# Dependence of the strain normal to the plane of Sc4In3N7 (R-3m) on the biaxial strain in the (0001) plane

The question here is which biaxial strain in the (0001) plane gives Sc4In3N7 (R-3m) a strain normal to the plane of 0.468 %, within 0.100 %. It is answered by a series of PBE calculations in Quantum ESPRESSO. Calculations are available only at the settings -2, -1, +1 and +2 %.

The first run, at -2 %, gives 0.987 %. It is established that a crystal that is stretched in a plane usually gets thinner across it. Since the value so far is too high, the search moved to +1 %, where the calculation gave -0.487 %. From the last two runs, a linear estimate puts the target at roughly -0.9 %. At -1 %, the nearest setting available, the result is 0.489 %. Since this value is within the tolerance of the target value, no further runs are needed.

The following table summarizes every run in the order in which it was performed.

```
strain (%),normal strain (%)
-2,0.987
1,-0.487
-1,0.489
```